Adjusting strain along [001] under uniaxial stress to obtain a given transverse strain for In2BSb3 (Imm2)

At which strain along [001] under uniaxial stress does the transverse strain of In2BSb3 (Imm2) come to -0.7 %, within 0.1 %? I settle this with r2SCAN calculations in VASP. My calculations are restricted to the settings -2.4, -1.2, +1.2 and +2.4 %, so I cannot evaluate any value in between.

My first calculation is at -2.4 %, with a result of 0.8 %. So far the value is too high. It is known that a crystal that is stretched in one direction usually shrinks across it. I therefore choose +1.2 % as the next setting and obtain -0.4 %. Drawing a straight line through the last two runs puts the target at roughly +2.1 %. I take +2.4 %, the nearest available, and get -0.7 %. This is close enough to -0.7 %, so no further run is needed.